### Screening crystals of three elements for a target longitudinal speed of sound

Among 10 crystals of three elements, the workflow seeks one with a longitudinal speed of sound within 0.200 km/s of 8.740 km/s, calculating the longitudinal speed of sound with PET-OMAD-S in UPET 0.3.1 for one candidate at a time. The table lists the volume per atom for each candidate, taken from earlier calculations.

```
candidate  structure  volume per atom (Å³)
ZnWSe4            Cc                22.257
Ga2PN          P-4m2                15.352
SrYPb6         Fm-3m                28.915
Si5SnN8          I-4                10.466
Mo2Si5C7         R3m                10.957
Cd4Te3S        P-43m                31.665
TaWB2           R-3m                11.373
HfFeSi          Pnma                14.143
Ba3SrF8        Pm-3m                18.539
NaScPd2       P4/mmm                18.352
```

Earlier results for crystals of three elements indicate that those with a larger volume per atom mostly have a lower longitudinal speed of sound, and the search uses this.

The search starts with HfFeSi, whose longitudinal speed of sound comes out as 5.367 km/s. Too low. A candidate with a smaller volume per atom is next, Si5SnN8 (10.466 Å³), which gives 9.451 km/s. From a straight line through the last two runs, the target lies near a volume per atom of 11.106 Å³. Mo2Si5C7 (10.957 Å³) is nearest among the rest and gives 8.857 km/s. This is the crystal being looked for. The search ends after three runs.